The question for Ru (hcp) is at which pressure its density reaches 12.60 g/cm³, within 0.01 g/cm³. We answer it with WC calculations in SIESTA. The available settings are 0, 2, 4, 6 and 8 GPa, and any answer must come from this list.

The first run, at 0 GPa, gives 12.46 g/cm³. Our current value was too low. Physics helps here: pressure raises the density. That fixes the side of the next setting, 4 GPa, and the run there gave 12.60 g/cm³. The value is within the tolerance, and we stopped the search at this point, after two runs in total.